This search concerns 9 crystals of space group C2/m, of which one with a minimum direct gap within 0.080 eV of 2.072 eV is to be found. Each candidate is evaluated separately in GPAW 26.7.0 with GLLB-SC. All structures were relaxed beforehand with r2SCAN+D3(BJ), and these geometries were kept for the present calculations. The table below lists the candidates together with their mean atomic mass, which is available beforehand.

```
candidate  mean atomic mass (u)
GaSe                         74
SnH4N2F2                     21
GaTe                         99
GaS                          51
W2Se3S                      106
ZrSeS                        67
ZrHf4Se10                   106
Sb4Te5Se                    120
ZrHf4S10                     75
```

The choice of candidates is guided by earlier results for crystals of space group C2/m, in which a higher mean atomic mass mostly goes with a smaller minimum direct gap.

SnH4N2F2 was calculated first and yielded 5.439 eV. As the last result is too high, GaTe, with a higher mean atomic mass (99 u), was calculated next and gave 1.628 eV. To bring the value up, the next pick had a lower mean atomic mass. It was GaSe, whose mean atomic mass was 74 u, and the result was 2.265 eV. A straight line through the last two results put the target at a mean atomic mass of about 82 u. Of the remaining candidates, ZrHf4S10 came nearest (75 u) and gave 2.048 eV. This crystal reproduces 2.072 eV within the tolerance and is therefore the one that was looked for.